# Adjusting the shear strain ε_yz to reach a target shortest interatomic distance in KF (NiAs type)

We look for the shear strain ε_yz at which KF (NiAs type) has a shortest interatomic distance of 2.675 Å. A result within 0.003 Å of this counts as a match. All runs use PBE in the unnamed code. To answer this, we work with a short list of settings: 0, +1.11, +1.51 and +2.69 %. No other settings can be used for the runs.

The first run, at 0 %, gives 2.717 Å. With +1.11 %, the next run gives 2.688 Å. We chose this setting because the first run, made at one end of the range, gave a value that was too high, which leaves only the settings on one side.

The last two runs define a straight line, and that line reaches the target near +1.61 %. The closest setting on offer is +1.51 %. It gives 2.677 Å. Because this is within the tolerance, the search is finished after three runs.